A search among crystals of three elements for a given elastic constant C11

The search covers 9 crystals of three elements, with a target elastic constant C11 of 92.26 GPa and a tolerance of 2.00 GPa. The elastic constant C11 of one candidate at a time is calculated with r2SCAN in GPAW 26.7.0.

The volume per atom of each candidate is known from earlier calculations and is listed below.

```
candidate                   volume per atom (Å³)
CsPbBr3 (cubic perovskite)                41.934
NaAlSe2 (I-42d)                           26.181
Hg2TeSe (R3m)                             32.604
CsPbI3 (cubic perovskite)                 51.160
Cs2BrCl (Heusler)                         38.076
Li2ZnGe (F-43m)                           14.300
CsGeI3 (cubic perovskite)                 41.703
NaAu3Se2 (P-3m1)                          27.085
Cs2PtI6 (Fm-3m)                           43.137
```

Earlier results for crystals of three elements show that a larger volume per atom mostly comes with a lower elastic constant C11. This trend guides the choice of candidates.

1. The search starts with Hg2TeSe, which gives 66.12 GPa.
2. The result is too low. The next candidate, Li2ZnGe, has a smaller volume per atom (14.300 Å³) and gives 91.83 GPa.

This matches the target within the tolerance, so this crystal is the one sought.